### Locating the pressure that gives LaS (rock salt) a chosen volume per atom

The aim is to find the pressure at which the volume per atom of LaS (rock salt) reaches 24.061 Å³, to within 0.030 Å³. Calculations with PBEsol in the unnamed plane-wave code are used for this. No settings other than 0, 0.5, 1, 1.5 and 2 GPa are available for calculation.

First run: 24.325 Å³ at 0.5 GPa. So far the value is too high. It is known that pressure lowers the volume per atom. Accordingly, 1.5 GPa is tried next and gives 24.067 Å³. That is close enough to 24.061 Å³, and the search finishes here.